## Finding the thickness of a film with (001) faces that gives CaS (rock salt) the wanted minimum direct gap

The question here is at which thickness of a film with (001) faces the minimum direct gap of CaS (rock salt) reaches 2.309 eV, within 0.020 eV. I answer it with calculations using PBEsol in VASP 6.6.1. Runs are possible only at the following settings: 5.6, 8.5, 11.3 and 14.1 Å.

At 5.6 Å the result is 2.563 eV.

The value from the first run, taken at an end of the range, was too high. The settings left to try all lie on the same side of it. Of these, 11.3 Å is next, with a result of 2.301 eV. The result is within the tolerance, so no further runs are needed. The search took two runs in total.